The question is simple to state: what thickness of a film with (0001) faces gives CdSnO3 (R-3) an electron affinity of 4.83 eV, to within 0.04 eV? Calculations with PBE in VASP provide the answer. Before these calculations, I relaxed the crystal structures with PBEsol. I can only run the calculation at the following settings: 5, 10, 15 and 20 Å.

At 10 Å the calculation gives 4.67 eV. That is too low, and a single run does not tell me which way to go, so I make a second run at 5 Å. It gives 4.04 eV. The last step went the wrong way, so I try 15 Å, on the other side. It gives 4.84 eV. This is within the tolerance, so the search ends here.

To close, I list the runs described above in the table below, kept in the order in which I ran them.

| thickness (Å) | electron affinity (eV) |
|---|---|
| 10 | 4.67 |
| 5 | 4.04 |
| 15 | 4.84 |